The density of Hf2TiVO8 (Cm) is to be brought to 6.118 g/cm³, within 0.010 g/cm³, by choosing the biaxial strain in the (100) plane. Calculations use r2SCAN in the unnamed code. Only the settings -2, -1, 0, +1 and +2 % are available for calculation.

A first calculation at 0 % gives 6.192 g/cm³. The last result was too high. The relevant physical fact is that stretching a crystal usually lowers its density. Accordingly, +1 % was chosen next. This run gave 6.125 g/cm³. The target is met within the tolerance. The search ends with this run.